### Screening crystals that contain vanadium for a target density

Goal: find which of 9 crystals that contain vanadium has a density of 5.65 g/cm³, within 0.30 g/cm³. The density is calculated for one candidate at a time with PET-OMat-S in UPET.

For guidance, the known mean atomic mass of all candidates:

| candidate | structure | mean atomic mass (u) |
|---|---|---|
| Ti2VC2N | I4mm | 30.78 |
| ZrV4N5 | R-3m | 36.50 |
| TiV3Al2C2 | P3m1 | 34.83 |
| Hf3VCN3 | I4mm | 80.06 |
| VSn2 | Fddd | 96.12 |
| Na2VF6 | P-3m1 | 23.43 |
| V2WCN2 | Amm2 | 54.29 |
| RbVCl3 | P6_3/mmc | 48.55 |
| Li2TaVO6 | R3 | 34.18 |

The choice follows earlier results for crystals that contain vanadium: those with a higher mean atomic mass mostly have a higher density as well.

A first calculation for VSn2 gives 7.79 g/cm³.

Since the value is too high, Hf3VCN3 is tried next for its lower mean atomic mass of 80.06 u. It gives 11.68 g/cm³.

Contrary to the rule of thumb, Hf3VCN3 moved away from the target, so the mean atomic mass is not all that matters. The search continues. Since the value is too high, Ti2VC2N is tried next for its lower mean atomic mass of 30.78 u. It gives 5.32 g/cm³.

Following a straight line through the last two results, a mean atomic mass of about 33.34 u should fit. Li2TaVO6, with 34.18 u, is the nearest remaining and gives 5.52 g/cm³.

That matches the target of 5.65 g/cm³ within the tolerance. Search done after four runs.